The search covers 14 crystals of space group C2/c that contain oxygen for a band gap of 1.897 eV ± 0.200 eV. Each candidate is calculated separately with mBJ in VASP. Structural relaxation was done separately, with r2SCAN, before these runs. Known mean atomic mass for all candidates is listed below.

| candidate | mean atomic mass (u) |
|---|---|
| YTaO4 | 55.6 |
| Li2TiO3 | 18.3 |
| Ga2Ge2O7 | 36.1 |
| Sc2Ge2O7 | 31.6 |
| Li2ZrO3 | 25.5 |
| NaAlSi2O6 | 20.2 |
| CaMgSi2O6 | 21.7 |
| LuYSi2O7 | 39.3 |
| Cu2PbO2 | 73.3 |
| Al2Ge2O7 | 28.3 |
| LuBiO4 | 74.7 |
| LaBiO4 | 68.6 |
| LuAlSi2O7 | 33.6 |
| SiO2 | 20.0 |

For crystals of space group C2/c that contain oxygen, earlier results link a higher mean atomic mass to a smaller band gap in most cases. This trend guides which candidate comes next.

Ga2Ge2O7 is calculated first and gives 5.077 eV.

To bring the value down, YTaO4 (mean atomic mass 55.6 u, so higher) is tried: 5.323 eV.

For YTaO4, the result departs from the target despite its mean atomic mass. The search goes on. To bring the value down, LuBiO4 (mean atomic mass 74.7 u, so higher) is tried: 1.792 eV.

That meets the target within the tolerance. This crystal is the one sought, and the search ends here.